A target mean nearest-neighbour distance of 2.361 Å for Ni2Pd2Si3Ge (Pm), within 0.001 Å, is approached by varying the shear strain between [010] and [100], with each run computed using PBE in SIESTA. No settings other than 0, +1.5, +3 and +4.5 % were available for the calculations.

The first run, at 0 %, gives 2.369 Å. The value from the first run at an extreme setting was found to be too high, which left settings on one side only. +1.5 % was taken next and gave 2.367 Å.

The last step went in the right direction but not far enough, so +3 % is tried next, giving 2.365 Å. Since the target has not yet been reached, the setting is moved further in the same direction to +4.5 %, where 2.361 Å is obtained. The search is concluded at +4.5 %, where 2.361 Å meets the target. Four runs were performed in total.